The aim here is to find the strain along [010] under uniaxial stress at which CoSi (Pnma) has a volume per atom of 11.166 Å³, give or take 0.004 Å³. Each run uses HSE06 in the unnamed plane-wave code. For this, the options are -0.5, 0, +0.5 and +1 %, with nothing outside that list.

First up is 0 %, giving 11.138 Å³. +1 % comes next, because the value is too low and stretching a crystal usually gives it more volume. This run gives 11.195 Å³. The last two runs, joined by a straight line, suggest about +0.49 %. At +0.5 %, the nearest setting on offer, the result is 11.166 Å³. Close enough to 11.166 Å³, so no further runs are needed.

For reference, the runs described so far are collected below in the order in which they were made.

```
strain (%),volume per atom (Å³)
0,11.138
1,11.195
0.5,11.166
```